# Finding the share of O replaced by S that gives WMoO4 (Cmmm) a chosen lattice parameter c

The task is to find the share of O replaced by S at which the lattice parameter c of WMoO4 (Cmmm) reaches 2.860 Å, within 0.030 Å. We answer this with r2SCAN calculations in VASP. The workflow can run calculations only at 0, 25, 50, 75 and 100 %.

A first run at 75 % yields 3.143 Å. The value is too high. With only one run we cannot tell the direction, so we try 100 % next and get 3.253 Å. A straight line through the last two runs reaches the target at about 11 %. The nearest setting available is 0 %, which gives 2.702 Å. Fitting a straight line to the last two runs places the target at about 29 %. We take 25 %, the nearest available setting, which yields 2.848 Å. This meets the target within the tolerance, and the search is complete after four runs.